Finding the pressure at which KPrH2 (P-3m1) reaches a set mean nearest-neighbour distance

Using PBEsol in VASP 6.6.1, runs at several settings of pressure are made until the mean nearest-neighbour distance of KPrH2 (P-3m1) lies within 0.01 Å of 2.46 Å. Results can be obtained for 0, 1.5, 3 and 4.5 GPa, and for no other settings.

Run one is made at 0 GPa and gives 2.54 Å.

Next step: 1.5 GPa, chosen because the value is too high and pressure usually brings the atoms closer together. This run gives 2.51 Å.

A straight line through the last two runs reaches the target at about 4.0 GPa. The nearest available setting is 4.5 GPa, which gives 2.45 Å.

This is within the tolerance, so the search ends here.